We search for the strain along a shortest lattice vector under uniaxial stress that brings the effective hole mass of BiSbTe3 (single layer) to 0.459 mₑ ± 0.003 mₑ. All runs use PBEsol in GPAW. Runs are possible only at 0, +1, +2 and +4 %.

We start at 0 %. The result is 0.469 mₑ.

The search started at an end of the range. That result is too high. The remaining settings all lie on one side. We run +1 % next and obtain 0.461 mₑ. This lies within the tolerance. The search stops here, after two runs.